How the biaxial strain in the (001) plane must be set to reach the wanted density in Ga5In2N7 (I-4m2)

We seek the biaxial strain in the (001) plane at which Ga5In2N7 (I-4m2) has a density of 6.337 g/cm³ (tolerance 0.008 g/cm³). The density is calculated with SevenNet-0+D3(BJ), using SevenNet 0.13.0. The runs are restricted to -1.6, -0.8, 0, +0.8 and +1.6 %, and no other settings are available.

The first run, at 0 %, gives 6.359 g/cm³.

At present the value is too high. It is known that stretching a crystal usually lowers its density, so the search moves to +0.8 %. This gives 6.320 g/cm³. The target of 6.337 g/cm³ falls between the results for 0 % and +0.8 %, which are adjacent settings, yet neither result is within the tolerance. We therefore report the closest, +0.8 %, at 6.320 g/cm³. Linear interpolation between the two places the target at roughly +0.45 %.